Among 10 crystals that contain selenium, we look for a band gap of 0.46 eV within 0.04 eV. Candidates are run one after another, with PBEsol+D3(BJ) in GPAW 26.7.0. Geometries were taken from an earlier relaxation with r2SCAN+D3(BJ). Each candidate's mean atomic mass is given here:

```
candidate     structure  mean atomic mass (u)
Bi2Se3             R-3m                 131.0
Al2Ga4Se3S3          Cm                  55.5
GaIn5Se4S2           Cm                  85.3
SnSeS              P3m1                  76.6
AlGa4InSe3S3         Cm                  62.8
BeSe           wurtzite                  44.0
In4Se3S           P-6m2                  91.0
AlSe               C2/m                  53.0
Bi3Sb3Se4S2        P3m1                 114.4
Ga3InSe4         P2_1/m                  80.0
```

Earlier results for crystals that contain selenium show that a higher mean atomic mass mostly goes with a smaller band gap. This guides the choice.

We calculate In4Se3S first and get 0.41 eV.

That falls short. A lower mean atomic mass should help, so we take GaIn5Se4S2 with 85.3 u. It yields 0.45 eV.

That is the crystal we were after. The search ends.